# Screening crystals that contain sulfur by band gap

To find which of 15 crystals that contain sulfur comes within 0.100 eV of a band gap of 1.099 eV, I ran PBEsol+D3(BJ) in GPAW for one candidate at a time. These values rest on structures relaxed with PBEsol. Each candidate's mean atomic mass is known beforehand and listed here.

```
candidate	mean atomic mass (u)
CuS (P4_2/mmc)	48
NaLiIn4Ag2S8 (C2)	60
Cu2SnS3 (Cm)	57
ZnS (P6_3mc)	49
AlGa2InS6 (R3)	47
KHS (Pmc2_1)	24
Mg4Se3S (Pm-3m)	46
AgBiS2 (R-3m)	95
Hg5TeSe2S2 (C222)	135
Hg5TeSe2S2 (Imm2)	135
AlGaCdS4 (I-4)	48
In4SeS3 (Pm)	79
AuSbS2 (P3m1)	96
ZnGa2S4 (I-4)	48
Sn2SeS3 (R-3m)	69
```

The choice of candidates rests on earlier results for crystals that contain sulfur: those with a higher mean atomic mass mostly have a smaller band gap. First candidate: In4SeS3, giving 0.656 eV. That is too low, so the next candidate has a lower mean atomic mass: NaLiIn4Ag2S8, at 60 u. It gives 1.093 eV. This crystal is the one being sought, so the search ends after two runs.